The question is at which biaxial strain in the (100) plane the mean nearest-neighbour distance of RuWO4 (Cmmm) reaches 1.9596 Å, within 0.0020 Å. Calculations with PBEsol in Quantum ESPRESSO answer it. Calculations can be performed at -2.25, -1.5, -0.75 and 0 % and at no other setting.

A first run at -0.75 % gives 1.9484 Å.

The last result was too low. It follows from physics that stretching a crystal usually moves its atoms apart. The search accordingly proceeds to 0 %. The run gives 1.9588 Å.

This value is within the tolerance around the target of 1.9596 Å. The search is complete after two runs.